# Screening crystals that contain manganese for net spin moment per atom

Which of 9 crystals that contain manganese has a net spin moment per atom of 1.56 μB, within 0.04 μB? The net spin moment per atom is calculated with PBEsol in SIESTA, one candidate at a time. All calculations use crystal structures relaxed previously with r2SCAN. The following values of density of states near the Fermi level come from earlier calculations on the candidates.

```
candidate    structure  DOS within 0.2 eV of the Fermi level (states/eV per atom)
MnInCo2        Heusler                                                      1.076
MnCo2Pb        Heusler                                                      0.443
MnFe2Pt5        I4/mmm                                                      0.880
MnCo5Pt2        I4/mmm                                                      1.211
MnFePt6         P4/mmm                                                      0.799
MnCo5Pd2        I4/mmm                                                      1.069
Ba2MnMoO6        Fm-3m                                                      0.216
La2MnAlSe6       Fm-3m                                                      0.200
Mn3Ge       Cu3Au type                                                      1.141
```

Earlier data on crystals that contain manganese show that the net spin moment per atom is mostly larger where the density of states near the Fermi level is higher. This holds for crystals that contain manganese and directs the search.

La2MnAlSe6 comes first and gives a net spin moment per atom of 0.40 μB.

Too low, so the search moves to a higher density of states near the Fermi level. MnInCo2, with 1.076 states/eV per atom, gives 1.18 μB.

With the value too low, the next candidate is MnCo5Pt2, with a higher density of states near the Fermi level (1.211 states/eV per atom). It yields 1.58 μB.

This crystal satisfies the target, and no further candidates are needed.